Which of 10 crystals that contain aluminium reaches a formation energy of -2.65 eV/atom, within 0.10 eV/atom? To answer this, the formation energy is computed with PBE in Quantum ESPRESSO for one candidate at a time.

For all candidates the mean atomic mass is known in advance, as the following table shows.

| candidate | mean atomic mass (u) |
|---|---|
| YAlO3 (R-3c) | 32.8 |
| LaAl2B (P6_222) | 50.9 |
| AlGa3Sb3As (Amm2) | 84.5 |
| AlGa4P5 (I-4) | 46.1 |
| ScAl2InO6 (Imm2) | 31.0 |
| TiAl (Pmmm) | 37.4 |
| Al2GaSb3 (P3m1) | 81.5 |
| AlFeBi2O6 (R-3) | 59.7 |
| AlIn3Ni2Cu2 (I4mm) | 77.0 |
| ScAlCu2O4 (P-3m1) | 32.9 |

In earlier results for crystals that contain aluminium, crystals whose mean atomic mass is higher mostly have a formation energy that is higher, which serves as a guide for the selection.

Starting the search, Al2GaSb3 is calculated first and gives -0.17 eV/atom.

Since the result lies above the target, a crystal with a lower mean atomic mass is taken next: ScAlCu2O4, at 32.9 u, which gives -2.14 eV/atom.

This is too high, so the next candidate should have a lower mean atomic mass. The choice is ScAl2InO6, whose mean atomic mass is 31.0 u, and it gives -2.66 eV/atom.

The result matches the target of -2.65 eV/atom within the tolerance, so the search stops with this crystal.